Which of 12 crystals that contain oxygen has a density of 2.88 g/cm³, within 0.20 g/cm³? The density is calculated for one candidate at a time with HSE06 in VASP 6.6.1.

The table below lists the known mean atomic mass of every candidate.

```
candidate	structure	mean atomic mass (u)
SnO2	Pa-3	50.24
SrNiO2	Cmcm	44.58
Mg4Se3O	Pm-3m	43.77
Na2InH4IO4	P4/nmm	29.64
AlO	Immm	21.49
Ca2YRuO6	C2/m	36.61
KTaO3	Cmmm	53.61
Sn4S7O	R3m	59.60
Ba2LaRuO6	R-3	61.06
Ca2ScRuO6	C2/m	32.22
GaBiSeO6	P312	50.41
Ba2HfTiO6	P4mm	59.70
```

The choice of the next candidate follows a tendency seen in earlier results for crystals that contain oxygen, where a higher mean atomic mass mostly goes with a higher density.

We start with Ca2YRuO6, which gives 4.73 g/cm³. Because this is too high, the search moves to Na2InH4IO4, a crystal with a lower mean atomic mass of 29.64 u. Its result is 3.33 g/cm³. With the result above the target, we continue with AlO, whose mean atomic mass is lower at 21.49 u. It gives 2.84 g/cm³. This crystal is therefore the one that was sought, and the search ends after three runs.